The question here is at which pressure the minimum direct gap of AlB4As2N3 (Cm) reaches 1.675 eV, within 0.020 eV. I answered it with r2SCAN+D3(BJ) calculations in GPAW 26.7.0. Only a fixed set of settings could be run, namely 0, 1, 2, 3 and 4 GPa.

At 3 GPa, the first calculation yielded 1.344 eV.

As the result was below the target and its direction of change was not yet known, I tried 1 GPa next and obtained 1.542 eV.

A linear estimate from the last two results puts the target near −0.3 GPa. I used the closest available setting, 0 GPa, which gave 1.676 eV.

Since this value lies within the tolerance, no further runs were needed, and the search took three runs in total.